### A wanted transverse speed of sound among crystals that contain calcium

Which of 12 crystals that contain calcium has a transverse speed of sound of 3.3 km/s, within 0.1 km/s? This is found by calculations with MACE-MPA-0 in MACE 0.3.16, one candidate at a time. The mean nearest-neighbour distance of each candidate is known from earlier calculations. The values are listed below.

| candidate | structure | mean nearest-neighbour distance (Å) |
|---|---|---|
| Ca2Zn3O5 | R3m | 2.050 |
| Rb2Ca2SbAs | P4mm | 3.231 |
| CaNbVO6 | P-1 | 1.872 |
| CaMg2WO6 | P2_1/c | 2.000 |
| Sr3Ca5 | I4/mmm | 4.046 |
| BaCaTi2O6 | Cmcm | 2.118 |
| Ca3Ru2O7 | I4/mmm | 2.079 |
| CaZrSO2 | P4/mmm | 2.341 |
| BaCaZr2O6 | Cmcm | 2.219 |
| CaHg | CsCl type | 3.294 |
| Ca2ScNbO6 | Pmm2 | 2.028 |
| Ca3MgSe4 | Imm2 | 2.804 |

It has been found for crystals that contain calcium that, where the mean nearest-neighbour distance is larger, the transverse speed of sound is mostly lower. This guides the search.

The first candidate is CaMg2WO6. Its transverse speed of sound comes out as 3.6 km/s. The value is too high. The next candidate, BaCaTi2O6, has a larger mean nearest-neighbour distance (2.118 Å). For it, 4.4 km/s is obtained. For BaCaTi2O6, the value moved the wrong way. The mean nearest-neighbour distance is therefore not the only factor. The search goes on. We were above the target. Following the rule of thumb, we tried Ca3MgSe4, whose mean nearest-neighbour distance of 2.804 Å is larger. The result was 2.1 km/s. The target is placed at a mean nearest-neighbour distance of about 2.446 Å by a straight line. The nearest candidate left is CaZrSO2, with 2.341 Å. It gives 3.3 km/s. This crystal is accordingly the one looked for, and no further crystals are examined.